Finding the biaxial strain in the (001) plane at which ZnSe (zinc blende) reaches the wanted band gap

The question is at which biaxial strain in the (001) plane the band gap of ZnSe (zinc blende) reaches 1.061 eV, within 0.009 eV. I answer it with PBEsol calculations in Quantum ESPRESSO. The available runs cover 0, +0.75, +1.5 and +2.25 %, with nothing in between.

The first result, at +1.5 %, is 1.115 eV. The value lies above the target. To find the direction, I add a run at 0 %, which gives 1.241 eV. From the last two runs, a linear estimate gives about +2.14 %. The nearest available setting is +2.25 %, and there I get 1.056 eV. That is within the tolerance, and the search stops here.